We calculate the elastic constant C11 of 12 crystals of four elements one by one with SevenNet-l3i5+D3(BJ) in SevenNet until one lands within 10.0 GPa of 68.9 GPa. For each candidate, the formation energy is known from earlier calculations and appears in the following table.

<table>
<tr><th>candidate</th><th>structure</th><th>formation energy (eV/atom)</th></tr>
<tr><td>NaLaSn2O6</td><td>P4/mmm</td><td>-2.19</td></tr>
<tr><td>GaIn5Se5S</td><td>P3m1</td><td>-0.50</td></tr>
<tr><td>AlGaIn2O6</td><td>P-6m2</td><td>-2.07</td></tr>
<tr><td>LiCd5O3F5</td><td>R3m</td><td>-1.77</td></tr>
<tr><td>Ba2TaAlO6</td><td>P4/mmm</td><td>-3.04</td></tr>
<tr><td>LuScNi2Sb2</td><td>R3m</td><td>-0.95</td></tr>
<tr><td>Sc2GaInN4</td><td>P-42m</td><td>-0.99</td></tr>
<tr><td>ScTi2TaO8</td><td>I-4</td><td>-3.08</td></tr>
<tr><td>MnBi2Te2Se2</td><td>R-3m</td><td>-0.33</td></tr>
<tr><td>TiSnSe2S2</td><td>P3m1</td><td>-0.82</td></tr>
<tr><td>HfTiPb2O6</td><td>Fm-3m</td><td>-2.48</td></tr>
<tr><td>ZrHfGe2O8</td><td>I-4m2</td><td>-2.61</td></tr>
</table>

Within crystals of four elements, a higher formation energy mostly means a lower elastic constant C11, as earlier results show. This trend steers the selection. Starting with Ba2TaAlO6, we obtain 305.6 GPa. Too high. The next choice is LuScNi2Sb2, with a higher formation energy of -0.95 eV/atom, and it returns 174.4 GPa. The result exceeds the target. We move to a higher formation energy and take MnBi2Te2Se2 (-0.33 eV/atom), which yields 69.1 GPa. The result lies within the tolerance, so this is the crystal we look for, found after three runs.